This search looked for the biaxial strain in the (0001) plane at which GaBO3 (R-3c) had an in-plane stress of 8.7 GPa, within 1.0 GPa. All runs used r2SCAN in VASP 6.6.1. Runs were limited to -2.4, -1.2, +1.2 and +2.4 %, and the answer was sought among these settings only.

The search began with a run at −1.2 % and a result of −6.6 GPa. Because more stretching needs more tensile stress, a value that was too low pointed towards +1.2 %. The run at +1.2 % gave 6.2 GPa.

The last step went the right way but not far enough, so the next run was made further on, at +2.4 %. It gave 12.0 GPa. The search ended without a match. Between +1.2 % and +2.4 %, which are neighbours among the available settings, the result crossed 8.7 GPa, yet neither value was close enough. Of the two, +1.2 % was closer with 6.2 GPa. Interpolating linearly gave an estimate of about +1.7 %.

Below, the runs are listed in the order they were made.

\begin{tabular}{lr}
\hline
strain (\%) & in-plane stress (GPa) \\
\hline
-1.2 & -6.6 \\
1.2 & 6.2 \\
2.4 & 12.0 \\
\hline
\end{tabular}